For GaSe (P6_3/mmc), the pressure giving a mean nearest-neighbour distance of 2.4520 Å (within 0.0010 Å) is determined by a series of PBE+D3(BJ) runs in VASP. Calculations are available for 0, 0.5, 1 and 1.5 GPa only.

A first run at 0 GPa gives 2.4598 Å. So far the value is too high. 1 GPa is tried next, since pressure usually brings the atoms closer together. It gives 2.4488 Å. Linear estimation from the last two results gives about 0.71 GPa. At 0.5 GPa, the nearest setting available, 2.4541 Å is obtained. Neither 0.5 GPa nor 1 GPa, adjacent among the available settings, gives a result within the tolerance, although the target of 2.4520 Å lies between them. The closest result, 2.4541 Å, is obtained for 0.5 GPa. The target would be reached at about 0.70 GPa on a linear estimate.